Which of 11 crystals that contain tungsten has a mean nearest-neighbour distance of 2.5475 Å, within 0.0200 Å? We calculate the mean nearest-neighbour distance one candidate at a time with PBEsol in GPAW 26.7.0.

The mean atomic masses of all candidates are available beforehand and listed here:

```
candidate     structure  mean atomic mass (u)
V3WSi2Ge2            Pm                  67.3
TaWMo              I4mm                 153.6
TaNbWC3            P3m1                  82.3
CoWSi      half-Heusler                  90.3
HfTi2WSi4            Pm                  71.3
Ta4WC5             Immm                  96.8
TiAlW2          Heusler                 110.6
WSnTe2S2           Imm2                 103.6
TaW14Mo           I-42m                 178.2
ZrHfRe2W2          Imm2                 168.3
W3MoS12            P4mm                  64.5
```

Earlier results for crystals that contain tungsten point to a trend. A higher mean atomic mass mostly comes with a larger mean nearest-neighbour distance, so we pick candidates accordingly.

Candidate one: Ta4WC5. Result: 2.2049 Å.

That's too low, so next is a crystal with a higher mean atomic mass: ZrHfRe2W2, at 168.3 u. It gives 2.7879 Å.

The last value is too high. A lower mean atomic mass points to TiAlW2, at 110.6 u, which gives 2.7071 Å.

The value is above the target. A lower mean atomic mass is therefore sought, and WSnTe2S2 (103.6 u) is calculated next, giving 2.5512 Å.

The value is within the tolerance, so the search ends with this crystal after four runs.